Which of these 12 crystals that contain bromine has a minimum direct gap of 2.1 eV, within 0.2 eV? I answered this with GLLB-SC calculations in GPAW, one candidate after another. I used structures relaxed with r2SCAN as input for these calculations. For each candidate the table gives the known mean atomic mass.

| candidate | mean atomic mass (u) |
|---|---|
| Cs2AgSbBr6 (Fm-3m) | 97 |
| NaBr (Cmcm) | 51 |
| RbBrO3 (R3m) | 43 |
| KPbBr3 (cubic perovskite) | 97 |
| BaMgBr2F2 (Cm) | 60 |
| AuBr (I4_1/amd) | 138 |
| NaBr (rock salt) | 51 |
| AgBr (Cmcm) | 94 |
| CsRbSiI5Br (Imm2) | 107 |
| CuBr (zinc blende) | 72 |
| K2SeBr6 (Fm-3m) | 71 |
| CsPbBrCl2 (P4/mmm) | 98 |

Earlier results for crystals that contain bromine show that those with a higher mean atomic mass mostly have a smaller minimum direct gap. I use this to guide the choice.

1. I start with RbBrO3, which gives 6.1 eV.
2. That is too high, so I take a crystal with a higher mean atomic mass: AgBr, with 94 u. It gives 2.0 eV.

The result is close enough to 2.1 eV, which makes this the crystal I was after.